We ask at which pressure the lattice parameter b of MoSnS4 (Imma) reaches 7.5704 Å, within 0.0090 Å, and answer this with calculations using SevenNet-0 in SevenNet. Runs are available at 0, 0.5, 1 and 1.5 GPa and at no other settings.

The search starts at 0 GPa, where the result is 7.5981 Å.

The search now has a value that is too high. Because pressure usually shortens the lattice parameters, it turns to 0.5 GPa, and this run produces 7.5513 Å.

No available setting meets the target. The target of 7.5704 Å lies between the results for 0 GPa and 0.5 GPa, which are neighbours, and 0.5 GPa comes closest with 7.5513 Å. Linear interpolation between them places the target near 0.30 GPa.